Goal: among 11 crystals of two elements, find one whose Young's modulus is 39.5 GPa within 9.0 GPa. Method: LDA calculations in VASP, one candidate after another. Before choosing, we collect what is already known. Earlier calculations provide the volume per atom for each candidate:

| candidate | volume per atom (Å³) |
|---|---|
| HfB2 (P6/mmm) | 9.56 |
| InN (rock salt) | 12.27 |
| CdO (P4_2/mnm) | 16.42 |
| NiW (P4/mmm) | 12.66 |
| WAs (I4_1md) | 15.83 |
| AlN (zinc blende) | 10.30 |
| Al3Rh (Cu3Au type) | 13.92 |
| TiZn3 (Cu3Au type) | 13.83 |
| MnFe (CsCl type) | 10.31 |
| VFe (CsCl type) | 11.08 |
| BP (R-3m) | 11.43 |

Earlier results for crystals of two elements show that those with a larger volume per atom mostly have a lower Young's modulus. This rule guides the choice of the next candidate.

The first calculation is for InN and gives 275.3 GPa.

The result is above the target. The next choice is a crystal with a larger volume per atom: WAs, at 15.83 Å³. It gives 239.2 GPa.

The value exceeds the target, so a crystal with a larger volume per atom comes next. For CdO, with 16.42 Å³, the result is 36.1 GPa.

This matches the target of 39.5 GPa within the tolerance, so this crystal is the one we are looking for.